# Which shear strain between [110] and [001] brings the band gap of AlP (zinc blende) to its target value

Using LDA in the unnamed code, we searched for the shear strain between [110] and [001] that brings the band gap of AlP (zinc blende) to 1.33 eV, with a tolerance of 0.01 eV. Our runs are restricted to 0, +1.12, +2.25 and +3.38 %, which means any answer must come from among these points.

Our starting point was 0 %, where the calculation gave 1.42 eV. Since the first result was too high and had come from a setting at the edge of the range, every remaining candidate lay on a single side of it. The search moved to +2.25 %, and this run gave 1.31 eV.

The runs at 0 % and +2.25 % enclose the target, and a run at +1.12 %, between the two, gave 1.37 eV. The search ended without a setting that meets the tolerance. The target of 1.33 eV lies between the results for the neighbouring settings +1.12 % and +2.25 %, but neither comes close enough, and the nearer of the two is +2.25 % with 1.31 eV. A straight line between the two results reaches the target at about +1.9 %.